Target minimum direct gap among crystals of four elements

Target: a minimum direct gap of 1.069 eV ± 0.100 eV, sought among 13 crystals of four elements. Each candidate is a separate PBE calculation in VASP. Previous calculations supply the formation energy of each candidate, shown in the table that follows.

| candidate | formation energy (eV/atom) |
|---|---|
| Hf4SN4O (Cm) | -1.776 |
| Cs3KAg2Sb2 (Pm) | -0.396 |
| La2ZnNiO6 (R-3) | -2.268 |
| La3AgGeS7 (P6_3) | -1.526 |
| GaHgS2Cl (P2/m) | -0.319 |
| RbBiP2Se6 (P2_1) | -0.415 |
| ZnHgSeS (P3m1) | -0.412 |
| Ba2BiSbO6 (R-3) | -2.035 |
| MgCdC2S6 (R-3) | -0.158 |
| HfSi2SnO8 (C2) | -2.561 |
| Cd3TeSeS (Cm) | -0.555 |
| ScGaInAs3 (P3m1) | -0.444 |
| Zr4SN4O (Cm) | -1.824 |

The choice was guided by earlier results for crystals of four elements: where the formation energy is higher, the minimum direct gap is mostly smaller.

1. Starting with Hf4SN4O, the calculated minimum direct gap is 3.194 eV.
2. Too high. Moving to a higher formation energy, the search takes GaHgS2Cl, at -0.319 eV/atom, which returns 0.910 eV.
3. Taking the last two results as points on a straight line places the target at a formation energy near -0.420 eV/atom. With -0.415 eV/atom, RbBiP2Se6 is the nearest remaining candidate. It gives 1.948 eV.
4. As the result exceeds the target, the next candidate has a higher formation energy. Cs3KAg2Sb2 (-0.396 eV/atom) yields 1.077 eV.

The result for Cs3KAg2Sb2, 1.077 eV, satisfies the target, and the search ends after four runs.